## Picking a crystal by its work function among films with (0001) faces that contain silicon

So we have 10 films with (0001) faces that contain silicon to pick from. Target work function: 4.30 eV, tolerance 0.04 eV. Calculations are PBE in VASP 6.6.1, one crystal at a time.

We already know the mean nearest-neighbour distance of each candidate from earlier calculations. Here they are.

| candidate | crystal structure | film | mean nearest-neighbour distance (Å) |
|---|---|---|---|
| GaMoSi(0001) | P3_212 | 11.0 Å | 2.573 |
| TaSi2(0001) | P6_422 | 11.0 Å | 2.594 |
| Hf5Si4Sn6(0001) | – | 13 Å, Si at the surface | 2.792 |
| Pt2Si3(0001) | P6_3/mmc | 6.0 Å | 2.423 |
| MoSi2(0001) | P6_222 | 4.4 Å | 2.514 |
| VSi2(0001) | P6_422 | 4.2 Å | 2.449 |
| NbSi2(0001) | P6_222 | 11.0 Å | 2.590 |
| WSi2(0001) | P6_222 | 11.1 Å | 2.506 |
| AlCo2Si2(0001) | P-3m1 | 13.9 Å | 2.313 |
| ZnIr2Si2(0001) | P-3m1 | 11.0 Å | 2.433 |

We look at earlier results for films with (0001) faces that contain silicon. Those with a larger mean nearest-neighbour distance mostly show a smaller work function. So we choose with that in mind. For TaSi2(0001), the work function is 4.20 eV. That's our starting point. Too low. So next we want a smaller mean nearest-neighbour distance. That's GaMoSi(0001), at 2.573 Å. It gives 4.11 eV. That's the wrong way for GaMoSi(0001), even though the rule of thumb said otherwise. So the mean nearest-neighbour distance isn't everything. The search goes on. As the result falls short of the target, we turn to a crystal with a smaller mean nearest-neighbour distance, namely MoSi2(0001) (2.514 Å), which yields 4.19 eV. Linear estimate: a mean nearest-neighbour distance of about 2.433 Å. Closest remaining: ZnIr2Si2(0001), at 2.433 Å. Value: 5.06 eV. Put a straight line through the last two results. It puts the target at a mean nearest-neighbour distance of about 2.504 Å. Of those left, WSi2(0001) comes closest, at 2.506 Å. It gives 4.32 eV. That matches 4.30 eV. This is the one. It took five runs.